# Searching crystals that contain niobium for a wanted elastic constant C33

We look for a crystal with an elastic constant C33 of 313.9 GPa, within 10.0 GPa. There are 13 crystals that contain niobium to choose from. Each candidate is calculated on its own, with PET-OMat-S in UPET. The table below shows the formation energy for each candidate. These values come from earlier calculations.

| candidate | formation energy (eV/atom) |
|---|---|
| Ta4Nb3C7 (R-3m) | -0.592 |
| Ta3NbC2 (P3m1) | -0.604 |
| Nb2VSi5Ge (I4mm) | -0.355 |
| NbMo3 (P4/mmm) | -0.067 |
| NbInCS (R3m) | -0.120 |
| TiNb4CN4 (R3m) | -1.019 |
| NbAgP2 (R-3m) | -0.178 |
| Nb2Fe8WMo (P3m1) | -0.065 |
| Nb2VCN2 (I4/mmm) | -0.801 |
| NbGa2Ru (I-4m2) | -0.186 |
| TiNb3Co8 (P-4m2) | -0.195 |
| TaNbN (P4/nmm) | -0.717 |
| TaNbNi6 (P4/mmm) | -0.173 |

Earlier results for crystals that contain niobium show a pattern. Those with a higher formation energy mostly have a lower elastic constant C33. This guides our choice.

We start with TiNb4CN4. Its elastic constant C33 comes out as 383.6 GPa. Too high. We move to a higher formation energy and choose Nb2VCN2, whose formation energy is -0.801 eV/atom. The result is 422.1 GPa. Against the rule of thumb, Nb2VCN2 moves us away from the target. The formation energy is clearly not all that counts. The search continues. Since the result is too high, I moved to a crystal with a higher formation energy, namely Ta4Nb3C7 (-0.592 eV/atom), which gives 479.8 GPa. For Ta4Nb3C7, the value went the wrong way. The rule of thumb does not hold here. The formation energy is not the only factor. The search goes on. The next candidate, NbInCS, has a higher formation energy of -0.120 eV/atom, chosen because the last result was too high. Its result is 76.3 GPa. A linear estimate from the last two results gives a formation energy of about -0.398 eV/atom. Among the crystals left, Nb2VSi5Ge is nearest, at -0.355 eV/atom. It gives 305.6 GPa. This value is close enough to 313.9 GPa. We have found our crystal.